Among 10 crystals of space group R3, the aim was to find one with a shear modulus of 97.08 GPa within 3.00 GPa. The shear modulus was calculated for one candidate at a time with PET-OMat-S in UPET.

Values of the mean nearest-neighbour distance from earlier calculations are given for all candidates in the table that follows.

```
candidate       mean nearest-neighbour distance (Å)
CrIr3Si4                                      2.353
Ge7C5                                         1.864
CrPt3Si4                                      2.491
Hf3Nb3SnSb                                    2.798
Al2CoNiO6                                     1.889
In8AsN7                                       2.206
MgTi2CoO6                                     1.918
In6Ni2CuAg3Au3                                2.709
YCr2BiO6                                      2.105
Fe8Si6GeSn                                    2.316
```

The choice was guided by earlier results for crystals of space group R3, in which a larger mean nearest-neighbour distance mostly went with a lower shear modulus.

Starting with YCr2BiO6, we obtained 58.73 GPa. The value was below the target. A crystal with a smaller mean nearest-neighbour distance, Ge7C5 at 1.864 Å, was calculated next and yielded 98.83 GPa. This crystal was therefore the one sought, and the search ended.